For YSi2 (P6/mmm), the biaxial strain in the (0001) plane yielding a maximum zone-centre phonon frequency without LO shift of 384 cm⁻¹ to within 4 cm⁻¹ is sought. LDA calculations with CP2K are used for this purpose. No settings other than 0, +1, +2 and +3 % were available for the calculations.

A value of 358 cm⁻¹ results from the initial calculation at +3 %. The value from the first run at an extreme setting was found to be too low, which left settings on one side only. +1 % was taken next and gave 405 cm⁻¹. From a straight line through the two most recent results, the target is expected at about +1.9 %. At +2 %, the nearest available setting, 381 cm⁻¹ is obtained. This result is within the tolerance, so the search was concluded.

The runs are summarized below in chronological order.

```
strain (%)	max. phonon at Γ, no LO shift (cm⁻¹)
3	358
1	405
2	381
```